## Adjustment of strain along [100] under uniaxial stress to a target volume per atom in Si3Sn (P-4m2)

For Si3Sn (P-4m2), the strain along [100] under uniaxial stress is sought at which the volume per atom equals 23.71 Å³ within a tolerance of 0.01 Å³. The calculations use PET-OMat-S in UPET 0.3.1. At settings other than -2.4, -1.6, -0.8 and 0 %, no runs could be done.

The calculation at 0 % serves as a starting point and gives 23.81 Å³.

The current result is too high, and stretching a crystal usually gives it more volume. This fixes the side on which the next setting is chosen. At −0.8 % the calculation gives 23.71 Å³.

The result therefore agrees with the target of 23.71 Å³ within the tolerance, and no further run is needed.